**Worked example: which of the crystals of space group R3 that contain oxygen has the wanted density**

Problem: which of 10 crystals of space group R3 that contain oxygen has a density of 6.0 g/cm³, within 0.1 g/cm³? We calculate the density one candidate at a time, with MACE-MPA-0 in MACE. The mean atomic mass of each candidate is already known. It is listed below.

```
candidate	mean atomic mass (u)
CdCuSn2O6	50.9
VMn2AlO6	28.4
BaSrScNbO6	45.9
MgTi2GeO6	28.9
LuAl3O6	35.2
MgCdSn2O6	47.0
LaAlGa2O6	40.1
Sc2GeSnO6	37.7
Li4Ta3NbO12	42.8
Nb2GeO6	39.4
```

For crystals of space group R3 that contain oxygen, earlier results link the mean atomic mass to the density. A higher mean atomic mass mostly comes with a higher density. The search follows this trend.

First we take VMn2AlO6. Its density is 4.5 g/cm³.

The last result lies below the target. We pick LaAlGa2O6, since its mean atomic mass of 40.1 u is higher. Its result is 6.0 g/cm³.

This is within the tolerance. So this crystal is the one we were looking for.